Which of 11 crystals of the Cu3Au type has a minimum optical phonon frequency of 114.6 cm⁻¹, within 4.0 cm⁻¹? The minimum optical phonon frequency is calculated with PET-MAD-S 1.6 in UPET, one candidate at a time. The table lists the mean nearest-neighbour distance of the candidates, as obtained in earlier calculations.

| candidate | mean nearest-neighbour distance (Å) |
|---|---|
| LiGa3 | 2.848 |
| LiIn3 | 3.184 |
| YGa3 | 3.011 |
| Pd3Pt | 2.768 |
| LiAl3 | 2.828 |
| ThSn3 | 3.329 |
| PaIr3 | 2.888 |
| InPt3 | 2.839 |
| Ti3Sn | 2.940 |
| LaSn3 | 3.375 |
| HfIr3 | 2.790 |

In earlier results for crystals of the Cu3Au type, the minimum optical phonon frequency is mostly lower when the mean nearest-neighbour distance is larger. This relation is used to select the next candidate. The calculation for LiGa3, chosen first, gives a minimum optical phonon frequency of 75.3 cm⁻¹. The result is too low. The next candidate, Pd3Pt, has a smaller mean nearest-neighbour distance (2.768 Å) and gives 134.2 cm⁻¹. The linear estimate from the last two results is a mean nearest-neighbour distance of about 2.795 Å. HfIr3, with 2.790 Å, is the nearest remaining candidate. Its result is 114.6 cm⁻¹. This lies inside the tolerance, which identifies this crystal as the one sought.